## Picking one of the films with (10-10) faces by its surface energy

The task is to pick out, from 14 films with (10-10) faces, a crystal whose surface energy is 1.77 J/m² within 0.06 J/m². Each candidate is calculated in turn with PET-OMat-S, using UPET.

We already have the mean nearest-neighbour distance of each candidate from earlier calculations. I have listed them here:

| candidate | crystal structure | film | mean nearest-neighbour distance (Å) |
|---|---|---|---|
| PtRh(10-10) | R-3m | 3.9 Å | 2.6302 |
| LaZnNi(10-10) | P-62m | 18.9 Å | 2.7228 |
| Pd(10-10) | hcp | 14.1 Å | 2.7388 |
| NiBi(10-10) | NiAs type | 7.1 Å | 2.5997 |
| AlSb(10-10) | wurtzite | 3.8 Å | 2.6473 |
| Ni(10-10) | hcp | 4.3 Å | 2.4055 |
| TiCrP(10-10) | P-62m | 5.5 Å | 2.3949 |
| CaGa2(10-10) | P6_3/mmc | 3.8 Å | 2.7208 |
| NiCu3Pt2(10-10) | P-3m1 | 7.0 Å | 2.5142 |
| Ni2RuSi6(10-10) | P-3m1 | 13.3 Å | 2.3394 |
| MnNi(10-10) | R-3m | 6.3 Å | 2.4322 |
| VMoN2(10-10) | P-3m1 | 4.9 Å | 2.0251 |
| ZrN(10-10) | NiAs type | 8.2 Å | 2.2561 |
| TiNbAl2Ru4(10-10) | R-3m | 3.8 Å | 2.4742 |

In earlier results for films with (10-10) faces, the ones with a larger mean nearest-neighbour distance were mostly the ones whose surface energy was lower, and that guided the order of the search.

The first calculation, for LaZnNi(10-10), gave 1.02 J/m². The result lies below the target. The next candidate was NiCu3Pt2(10-10), with a smaller mean nearest-neighbour distance of 2.5142 Å, and it gave 1.79 J/m². That matches the target of 1.77 J/m² within the tolerance, so this is the crystal I was looking for. It took two runs to find it.